# Which thickness of a film with (100) faces gives GaInP2 (Pmn2_1) the wanted ionisation energy

The ionisation energy of GaInP2 (Pmn2_1) was to be brought to 5.253 eV, within 0.010 eV, by choosing the thickness of a film with (100) faces. Each run used PBE+D3(BJ) in Quantum ESPRESSO. Before these calculations, the structures were relaxed with PBEsol. Runs were possible only at 4, 6, 8 and 10 Å.

A first calculation at 8 Å returned 5.306 eV.

Since the result was too high and the direction was not yet known, a run at 10 Å was added. It returned 5.248 eV.

The run at 10 Å gave 5.248 eV, which met the target of 5.253 eV. In total, two runs were made.